Target: an elastic constant C33 of 113 GPa, within 3 GPa, among 10 crystals of space group P-31m. Candidates are run one by one with PET-OMAD-S in UPET 0.3.1.

The mean nearest-neighbour distance of each candidate, known from earlier calculations:

| candidate | mean nearest-neighbour distance (Å) |
|---|---|
| Li2ZrF6 | 2.0184 |
| CaTa2O6 | 2.0317 |
| MgSn2Br6 | 2.7495 |
| BaW2O6 | 2.0489 |
| SrAs2S6 | 2.4282 |
| Ta2PbO6 | 2.0510 |
| PbAs2O6 | 1.9459 |
| AuPd2Te6 | 2.7288 |
| SrAs2O6 | 1.9401 |
| PbSb2O6 | 2.0727 |

Earlier results show a pattern for crystals of space group P-31m. Those with a larger mean nearest-neighbour distance mostly have a lower elastic constant C33, which guides the next pick.

1. First: SrAs2S6, with an elastic constant C33 of 58 GPa.
2. Below the target. A smaller mean nearest-neighbour distance is tried with SrAs2O6 (1.9401 Å), which gives 135 GPa.
3. A linear estimate gives a mean nearest-neighbour distance of about 2.0796 Å. The closest remaining candidate is PbSb2O6, at 2.0727 Å, with 98 GPa.
4. On a straight line through the last two points, the target lies near a mean nearest-neighbour distance of 2.0189 Å. Li2ZrF6 (2.0184 Å) is nearest and yields 112 GPa.

That matches the target of 113 GPa, so this is the crystal sought. The search ends after four runs.